This entry seeks the strain along [1-100] under uniaxial stress at which WMo3 (R-3m) has a uniaxial stress of -8.7 GPa. A deviation of 0.8 GPa is accepted. The runs use EAM in LAMMPS. Each run must use one of the settings -2.4, -1.2, +1.2 and +2.4 %.

Run one is at +2.4 %. It gives 7.6 GPa. The result up to now is too high. The relevant fact is that more stretching needs more tensile stress. This points toward -1.2 %. At -1.2 % the value is -4.2 GPa. A straight line through the last two runs reaches the target at about -2.6 %. The nearest available setting is -2.4 %. It gives -8.6 GPa. The tolerance is met. The search is complete after three runs.